## Matching a wanted longitudinal speed of sound within crystals of four elements

Here the goal is a longitudinal speed of sound of 6.989 km/s, to within 0.100 km/s, among 10 crystals of four elements. I did the calculations one by one with PET-MAD-S 1.6 in UPET.

From earlier calculations I already had the volume per atom of each candidate:

```
candidate    structure  volume per atom (Å³)
CsRbPtI6         F-43m                 41.42
Al2GaInSb4       P-4m2                 30.68
Cu6MoSnS8           Pm                 18.78
Mg3Zn3Se2S4         R3                 22.24
Ba2ZnWS6         Fm-3m                 22.67
In3AgSb2Te2      P-4m2                 34.53
Zr4HfCN4           R3m                 12.27
YSc2InN4          P2/m                 12.51
GaCuSeS           Pmm2                 20.17
MgZn3Sb2S       P4/mmm                 23.79
```

Earlier results for crystals of four elements suggest that the longitudinal speed of sound is mostly lower when the volume per atom is larger. That guided my choice. I started with In3AgSb2Te2, which gives 3.293 km/s. That is too low. The next candidate has a smaller volume per atom. It is Zr4HfCN4, at 12.27 Å³, and it gives 6.925 km/s. So this is the crystal I was looking for.